Our question is at what thickness of a film with (001) faces the band gap of BaSe (rock salt) reaches 1.74 eV, allowing a tolerance of 0.01 eV. To answer it, we run calculations with PBE+rVV10L in VASP 6.6.1. For these calculations we started from crystal structures that had been relaxed with PBEsol. Only 6.6, 9.9, 13.1 and 16.4 Å are available as settings for the runs, and any answer must be chosen from among them.

At 13.1 Å, the starting point of the search, the result is 1.78 eV. That lies above the target, and one run alone cannot tell us the direction. A second run at 9.9 Å gives 1.83 eV. That change moved the value away from the target. We therefore turn around and try 16.4 Å, which gives 1.74 eV. The result lies within the tolerance, which means the search is finished. Reaching 1.74 eV took three runs.

The table below lists every run described above, in the order in which we carried them out.

```
thickness (Å)  band gap (eV)
13.1                    1.78
9.9                     1.83
16.4                    1.74
```